### A worked search: the gap between filled and empty levels of tellurium-doped crystals that contain sulfur

In this example we had 16 tellurium-doped crystals that contain sulfur and wanted to find one with a gap between filled and empty levels of 0.782 eV, within 0.030 eV. We calculated the gap between filled and empty levels with PBE+D3(BJ) in GPAW, one candidate at a time.

Earlier calculations had given us the distance to the site's neighbours for each candidate. The table below lists them.

| candidate | crystal structure | defect | mean distance to neighbours (Å) |
|---|---|---|---|
| Hf3SeS5 | P3m1 | Te-doped, cell of 36 atoms | 2.860 |
| Sn2SeS3 | P3m1 | Te-doped, cell of 24 atoms | 2.864 |
| SnSeS | Cm | Te-doped, cell of 27 atoms | 2.880 |
| WS2 | P6_3/mmc | Te-doped, cell of 24 atoms | 2.698 |
| TiSnSeS3 | P3m1 | Te-doped, cell of 24 atoms | 2.798 |
| PtSnS4 | P2/m | Te-doped, cell of 24 atoms | 2.796 |
| ZrSnS4 | P2/m | Te-doped, cell of 24 atoms | 2.935 |
| ZrHfSe2S2 | P-3m1 | Te-doped, cell of 24 atoms | 2.871 |
| GaIn3Se3S | P3m1 | Te-doped, cell of 32 atoms | 2.797 |
| W2Mo2SeS7 | P3m1 | Te-doped, cell of 48 atoms | 2.696 |
| MoSeS | C2/m | Te-doped, cell of 24 atoms | 2.685 |
| WSeS | R3m | Te-doped, cell of 36 atoms | 2.692 |
| ZrHfSeS3 | P3m1 | Te-doped, cell of 24 atoms | 2.863 |
| Ga2SeS | R3m | Te-doped, cell of 28 atoms | 2.648 |
| Sn3SeS5 | P3m1 | Te-doped, cell of 36 atoms | 2.859 |
| Ga4Se3S | P3m1 | Te-doped, cell of 32 atoms | 2.618 |

We used a trend seen in earlier results for tellurium-doped crystals that contain sulfur: those with a larger distance to the site's neighbours mostly had a smaller gap between filled and empty levels. This guided which candidate we picked. The first candidate was Te-doped Ga2SeS, and its gap between filled and empty levels came out as 1.059 eV. Too high. We moved to a crystal with a larger distance to the site's neighbours and chose Te-doped WS2, at 2.698 Å. Its result was 0.797 eV. Since this matched the target of 0.782 eV closely enough, we had found the crystal we wanted.